For Mg2SiSnN4 (I-4), the goal is a density of 4.33 g/cm³ within 0.01 g/cm³, and the pressure that gives it is sought through PBEsol calculations in VASP 6.6.1. The available settings were limited to 0, 2, 4 and 8 GPa.

Starting at 0 GPa, the calculation gives 4.28 g/cm³.

The value so far is too low. Since pressure raises the density, the next setting is 2 GPa, which gives 4.33 g/cm³. With this value inside the tolerance, the search stops after two runs.